## Matching a required volume per atom within a set of crystals that contain arsenic

The task is to pick out, from 16 crystals that contain arsenic, a crystal whose volume per atom is 24.99 Å³ within 0.80 Å³. Candidates are run one after another with rVV10 in the unnamed code. The mean atomic mass of each candidate is already known:

| candidate | structure | mean atomic mass (u) |
|---|---|---|
| Al2B2AsN3 | Pmm2 | 24.1 |
| Al5BAsN5 | P3m1 | 24.2 |
| SnAsBr | P3m1 | 91.2 |
| As2TeH4C | P2_1/c | 36.7 |
| SbAs5Te7Se2 | P3m1 | 103.2 |
| B2AsN | P-3m1 | 27.6 |
| Sb2As4Te8S | C2/m | 106.4 |
| B3As | Cm | 26.8 |
| Ga2AsI | Cm | 85.3 |
| BAs | zinc blende | 42.9 |
| AlB2As3 | P3m1 | 45.6 |
| GaAsP2Se6 | R3 | 68.0 |
| AlBAs2 | C2/m | 46.9 |
| InPbAsI2 | P-6m2 | 130.1 |
| Sn2AsBr | Amm2 | 98.1 |
| AsTeI | P3m1 | 109.8 |

Guide for the search: among crystals that contain arsenic, the mean atomic mass and the volume per atom have mostly risen together in earlier results, a higher mean atomic mass going with a larger volume per atom.

For B3As, taken first, the calculated volume per atom is 13.00 Å³.

Too low, so next a crystal with a higher mean atomic mass: GaAsP2Se6 (mean atomic mass 68.0 u), which gives 26.17 Å³.

Result above target. Next candidate AlBAs2, whose mean atomic mass of 46.9 u is lower. It gives 18.87 Å³.

No crystal found. From what has been calculated, and from the rule the search followed, a suitable crystal ought to have a mean atomic mass somewhere between 46.9 u and 68.0 u. None of the candidates not yet tried sits in that interval. The nearest value obtained was that of GaAsP2Se6, 26.17 Å³.